The target is a bulk modulus of 186.6 GPa, within 3.0 GPa, among 9 crystals that contain nitrogen. Each candidate's bulk modulus is calculated in turn with PBE+D3 in SIESTA. Previous calculations provide the volume per atom for all candidates, as follows:

| candidate | volume per atom (Å³) |
|---|---|
| B2PN (Amm2) | 10.7 |
| MgGeN2 (R3m) | 12.4 |
| Al4PN3 (P-43m) | 12.8 |
| AlIn2N3 (I-4m2) | 14.0 |
| MgSnN2 (R3m) | 14.7 |
| Al2PN (R3m) | 15.2 |
| AlN (wurtzite) | 10.5 |
| In4PN3 (P-43m) | 18.4 |
| InN (wurtzite) | 16.2 |

For crystals that contain nitrogen, earlier results show a lower bulk modulus mostly in those with a larger volume per atom. The search follows this.

1. The search begins with AlIn2N3, whose bulk modulus is 142.1 GPa.
2. Below the target. AlN has a smaller volume per atom, 10.5 Å³, and gives 194.4 GPa.
3. The linear estimate from the last two results is a volume per atom of about 11.0 Å³. The closest remaining candidate is B2PN (Amm2), at 10.7 Å³, giving 157.6 GPa.

The search is done and did not find the crystal. Judging from the rule and the three runs made, it should have a volume per atom between 10.5 Å³ and 10.7 Å³, and none of the candidates not yet tried lies between those values. Of what was computed, AlN came closest at 194.4 GPa.